Finding the biaxial strain in the (110) plane that gives ScTaSi2O8 (I-4m2) a chosen minimum direct gap

We want the minimum direct gap of ScTaSi2O8 (I-4m2) to come to 3.91 eV, within 0.01 eV, and ask which biaxial strain in the (110) plane achieves this. The answer comes from PBE calculations in GPAW 26.7.0. Before these calculations, the structures were relaxed with a different method, PBEsol. The choice is restricted to -0.75, 0, +0.75 and +1.5 %, since these are the only settings at which a run can be made.

Our first calculation is made at 0 %. It gives 3.98 eV. We are above the target, and one run cannot show the way. A second run, at +0.75 %, gives 3.95 eV. The last two points, joined by a straight line, reach the target at about +1.75 %. At +1.5 %, the nearest setting, the result is 3.91 eV. That is close enough to the target of 3.91 eV, so we stop.